Goal: the biaxial strain in the (0001) plane at which NbCuO3 (R-3c) has a mean nearest-neighbour distance of 2.03 Å, within 0.01 Å. Calculations with PBE in Quantum ESPRESSO 7.5. The settings are limited to -2, -1, 0, +1 and +2 %.

The first setting, 0 %, gives 2.00 Å. The result so far is too low, and stretching a crystal usually moves its atoms apart. +1 % is therefore next and gives 2.01 Å. By a linear estimate the target lies at about +3.0 %. Next run at +2 %, the nearest setting: 2.03 Å. This is within tolerance, and the search ends after three runs.